This search covers 9 crystals that contain germanium. The target is a shear modulus of 43.76 GPa, within 5.00 GPa. We run GFN1-xTB in tblite 0.8.0 for one candidate at a time. The table below shows the volume per atom for each candidate. These values come from earlier calculations.

| candidate | volume per atom (Å³) |
|---|---|
| GeSnC14 (Amm2) | 7.17 |
| Si10GeSnC8 (P1) | 13.40 |
| Ge4Sn5Pb (R3m) | 30.59 |
| ZrSi3Ge3C (P3m1) | 20.90 |
| Si3Ge2Sn (Imm2) | 24.23 |
| Si2Ge4SnPb (P3m1) | 26.87 |
| Si2Ge5Sn2Pb (C2) | 26.45 |
| SiGe3C4 (Pm-3m) | 10.19 |
| Si5GeSnC3 (Cm) | 15.56 |

Which candidate comes next? For crystals that contain germanium, earlier results help. A larger volume per atom there mostly means a lower shear modulus. First we calculate SiGe3C4. Its shear modulus is 131.01 GPa. The result is too high, so we go to a larger volume per atom. The next candidate is ZrSi3Ge3C (volume per atom 20.90 Å³). We get 28.93 GPa. Too low. We move to a smaller volume per atom and choose Si5GeSnC3, whose volume per atom is 15.56 Å³. The result is 52.14 GPa. The search ends here without a match. From the results so far and the search rule, the wanted crystal should have a volume per atom between 15.56 Å³ and 20.90 Å³. No untried candidate lies in that range. The closest result was for Si5GeSnC3, with 52.14 GPa.